Calculations with VASP 6.6.1 at the r2SCAN level are applied to 13 crystals of space group R3 that contain oxygen, one at a time, to find a crystal whose band gap is 1.58 eV within 0.20 eV. The crystal structures used here had previously been relaxed with PBE.

The following table records the mean atomic mass, already known for every candidate.

| candidate | mean atomic mass (u) |
|---|---|
| Sc4Al2GaInO12 | 31 |
| Sc3GaO6 | 30 |
| CaSc2SnO6 | 34 |
| Na3TaH6O7 | 22 |
| LuAlGa2O6 | 44 |
| Na3VH6O7 | 14 |
| TiAlRuBiO6 | 48 |
| TiFe2BiO6 | 46 |
| LuSc3O6 | 41 |
| Na3NbH6O7 | 16 |
| BaHfMn2O6 | 52 |
| MgZnSiGeO6 | 29 |
| Mg2HfGeO6 | 40 |

Since earlier results for crystals of space group R3 that contain oxygen show that those with a higher mean atomic mass mostly have a smaller band gap, the mean atomic mass of each candidate offered a guide to where its band gap would lie.

CaSc2SnO6 is taken as the first candidate and yields 4.01 eV.

The value lies above the target, which points to a candidate whose mean atomic mass is higher. For BaHfMn2O6, with 52 u, the result is 0.95 eV.

A straight line through the last two points indicates a mean atomic mass of about 48 u, and TiAlRuBiO6, whose mean atomic mass of 48 u is the nearest among the rest, returns 1.59 eV.

This crystal is therefore the one that was sought, and the search ended there.